**Which of the crystals that contain gallium has the wanted elastic constant C33**

One of 12 crystals that contain gallium is to be found whose elastic constant C33 is 302.04 GPa, to within 8.00 GPa. SevenNet-l3i5 calculations in SevenNet treat one candidate at a time. Table: formation energy for each candidate, from earlier calculations.

| candidate | structure | formation energy (eV/atom) |
|---|---|---|
| YGaSi | P-62m | -0.5008 |
| Na3Sc3Ga2N6 | P-6 | -0.5773 |
| Zr3GaMo3Sn | R3 | -0.2682 |
| AlGa4InSb6 | P3m1 | -0.1239 |
| AlGaInP3 | P3m1 | -0.4063 |
| Ti2Ga2GeSn | P4mm | -0.3956 |
| Mg4Ga2O7 | P6_3/mmc | -2.3080 |
| GaHgSbS | R3m | -0.2156 |
| Al4GaBi3O12 | R3 | -2.1048 |
| GaHgSbSe | R3m | -0.2446 |
| Ga5SbAs3P | R3m | -0.2972 |
| Y3GaInN5 | R3m | -0.9655 |

In earlier results for crystals that contain gallium, formation energies and elastic constants C33 mostly move in opposite directions. A higher formation energy thus suggests a lower elastic constant C33. First candidate: Ti2Ga2GeSn, with 265.59 GPa. Too low, so next a crystal with a lower formation energy: Na3Sc3Ga2N6, at -0.5773 eV/atom. It gives 215.82 GPa. Against the rule of thumb, the result for Na3Sc3Ga2N6 lies further from the target. Formation energy alone does not decide the outcome, and the search goes on. To raise the result, the next crystal has a lower formation energy: Y3GaInN5, -0.9655 eV/atom, giving 304.85 GPa. With this result the target 302.04 GPa is met, and this crystal is the answer.